ZrTiO4 (P2/c): band gap controlled by biaxial strain in the (001) plane

At which biaxial strain in the (001) plane does ZrTiO4 (P2/c) attain a band gap of 2.92 eV, to within 0.02 eV? This was determined from PBEsol calculations performed with Quantum ESPRESSO. Calculations are available only at the following settings: -2.4, -1.2, 0, +1.2 and +2.4 %.

The first run, at 0 %, gives 2.80 eV.

This is too low, and since the direction of change is not yet known, a second run was made at +2.4 %. It gives 2.54 eV.

A straight line through the last two runs reaches the target at about −1.1 %. The nearest available setting, −1.2 %, gives 2.93 eV.

This lies within the tolerance of the target value, and the search therefore stops here.